The search covers 9 crystals that contain carbon and looks for a shear modulus of 181 GPa within 5 GPa. Each candidate is calculated in turn with PET-OMAD-S in UPET.

The following volumes per atom come from earlier calculations on the candidates.

| candidate | structure | volume per atom (Å³) |
|---|---|---|
| Nb4C3N2 | C2/m | 11.6 |
| Zn4C3 | R-3m | 12.0 |
| TaSi2Ge2C | Cm | 16.8 |
| Ta2NbCN2 | P3m1 | 10.9 |
| GePb2C | Pmn2_1 | 24.1 |
| GePb6C5 | Pmm2 | 20.1 |
| Ca2MgC3N6 | C2/m | 13.0 |
| Zr3Hf3Al6C10 | P3m1 | 11.9 |
| Zr3HfC3N | R3m | 12.4 |

Earlier results for crystals that contain carbon indicate that those with a larger volume per atom mostly have a lower shear modulus, and the search uses this. GePb6C5 comes first and gives 42 GPa. The result lies below the target, so the search moves to a smaller volume per atom. Ta2NbCN2, at 10.9 Å³, gives 178 GPa. This crystal is the match, found after two runs.